We looked for a crystal among 15 crystals that contain zinc whose maximum atomic spin moment is 3.71 μB, with a tolerance of 0.10 μB. Each candidate was calculated in turn with LDA in VASP. For each candidate, the mean nearest-neighbour distance is known from previous calculations:

\begin{tabular}{lr}
\hline
candidate & mean nearest-neighbour distance (Å) \\
\hline
Mn6ZnGeC2 (P4/mmm) & 2.009 \\
Zn4CdCoO6 (R3) & 1.954 \\
Zn2Co4AgAu (P2/m) & 2.492 \\
ZnFe3 (Cu3Au type) & 2.486 \\
MnZn6Be6FeCo2 (I-42m) & 2.379 \\
Mn2ZnTe3 (P-3m1) & 2.736 \\
Zn4CdCuO6 (R3) & 1.961 \\
ZnCdNi4O8 (F-43m) & 1.933 \\
Sm2YZn4Cd (R-3m) & 2.951 \\
MnZnTe2 (P-4m2) & 2.620 \\
Mn6ZnInN2 (P4/mmm) & 2.016 \\
MnZnTe2 (P4/mmm) & 2.776 \\
MnZnTe2 (Pnnm) & 2.694 \\
ZnInCo4 (P-6m2) & 2.348 \\
Mg2Zn4CdCuO8 (Pm) & 1.953 \\
\hline
\end{tabular}

To pick candidates, we used a trend from earlier results for crystals that contain zinc. There, a larger mean nearest-neighbour distance mostly comes with a larger maximum atomic spin moment. We started with Zn4CdCuO6, which gives 0.53 μB. The result is too low. Mn2ZnTe3, with a mean nearest-neighbour distance of 2.736 Å, is a candidate with a larger mean nearest-neighbour distance, and it gives 3.42 μB. The linear estimate from the last two results is a mean nearest-neighbour distance of about 2.814 Å. We chose MnZnTe2 (P4/mmm), the nearest of those left at 2.776 Å, and got 3.69 μB. That is close enough, so this is the one.